Screening films that contain selenium for a target surface energy

To find a crystal among 13 films that contain selenium with a surface energy of 0.13 J/m², within 0.01 J/m², the candidates were calculated one by one with PBE, using VASP 6.6.1.

Earlier calculations had provided the mean nearest-neighbour distance for every candidate. These values are given in the following table.

```
candidate         crystal structure    film  mean nearest-neighbour distance (Å)
LaSeBr(010)                    Pnma   6.8 Å                               2.9326
Zn2Hg3Te4Se(010)                 Cm   9.0 Å                               2.6416
Zn4BeSe5(100)                 I-4m2   7.9 Å                               2.3648
TlAgSe(010)                    Pnma   9.4 Å                               2.7762
Zn4CdSe4S(100)                 Imm2   4.1 Å                               2.3784
MgCdSe2(10-10)               P6_3mc  11.2 Å                               2.5624
FeCo2Se4(001)                  C2/m  16.1 Å                               2.3083
Mg3TeSeS(11-20)                P3m1   6.4 Å                               2.5120
Sb4Te3Se3(110)                 C2/m  14.0 Å                               2.7576
ZnCdHgSe3(11-20)               P3m1   6.4 Å                               2.5423
MgZn4SeS4(11-20)                R3m   3.9 Å                               2.2933
InAuTeSe(11-20)                 R3m   9.1 Å                               2.6209
Fe2TeSe(11-20)                P-6m2   8.0 Å                               2.4853
```

In selecting candidates, I relied on the trend found earlier for films that contain selenium: those with a larger mean nearest-neighbour distance mostly showed a lower surface energy.

First, Sb4Te3Se3(110) was calculated, with a result of 0.17 J/m². The value exceeded the target, and TlAgSe(010), whose mean nearest-neighbour distance of 2.7762 Å was larger, was calculated next. It gave 0.17 J/m². The result was too high. A candidate with a larger mean nearest-neighbour distance was therefore chosen, LaSeBr(010) at 2.9326 Å, and it gave 0.14 J/m². This was the crystal that had been sought, and the search ended there.